Picking a crystal by its formation energy among crystals of space group I4mm

Out of 11 crystals of space group I4mm, we want the one with a formation energy of -0.64 eV/atom, give or take 0.10 eV/atom. Each candidate gets its own LDA run in GPAW 26.7.0. For each candidate we already know the mean atomic mass. Here it is:

```
candidate    mean atomic mass (u)
LuYMgO4                     50.31
TaNbWC3                     82.29
In4Bi3Sb                   151.00
Mg3PbO4                     43.01
TaNbVC3                     60.14
BaCaVO4                     41.76
TaNbMoC3                    67.64
SrAlAg2Sb                   90.42
BaMgVO4                     39.51
Ta2NbW5C2N6                 92.63
HfWO5                       63.19
```

Here is a useful trend. Among crystals of space group I4mm, when the mean atomic mass is higher, the formation energy is mostly higher too. Earlier results show this. We follow it.

1. Let's begin with In4Bi3Sb. We get 0.00 eV/atom.
2. Above target. Next is Ta2NbW5C2N6, whose mean atomic mass is lower, at 92.63 u. We get -0.62 eV/atom.

That is within the tolerance of the target. So we have found it, after two runs.